# Finding the isotropic strain that gives Cu2ZnSnS4 (I-4) a desired band gap

For Cu2ZnSnS4 (I-4), the isotropic strain is sought at which its band gap comes to 0.17 eV, within 0.01 eV, by means of PBE calculations performed with the unnamed plane-wave code. Calculations are available only at -3, -2.25, -1.5 and 0 %, so the answer can be given only in terms of these settings.

The search begins at 0 %, where the calculation yields 0.00 eV. With the first run at one end of the range producing a value that was too low, only settings lying on one side were left to examine. Of these, -2.25 % came next, and the result was 0.23 eV. The last two runs, joined by a straight line, suggest that the target lies at about -1.66 %. The next run therefore uses -1.5 %, the nearest setting available, and gives 0.17 eV. The result is thus within the tolerance, which concludes the search after three runs.